# Progress on finding the share of Sb replaced by As that gives Mg3Sb2 (C2/m) the wanted lattice parameter c

At what share of Sb replaced by As does the lattice parameter c of Mg3Sb2 (C2/m) come to 7.1739 Å, within 0.0200 Å? To answer this, we ran calculations with PBEsol in VASP 6.6.1 at a sequence of settings. The set of settings we were able to run comprises 0, 25, 50, 75 and 100 % and nothing else.

The search opened with a run at 50 %, which gave 6.9525 Å.

That was lower than wanted, but one run could not show which way to go, so we probed at 75 % as well and found 6.8157 Å.

From a linear estimate based on the last two runs we expected the target at about 10 %, so we ran at 0 %, the closest setting available, and obtained 7.1806 Å.

This lies within the tolerance, so the search ended here after three runs.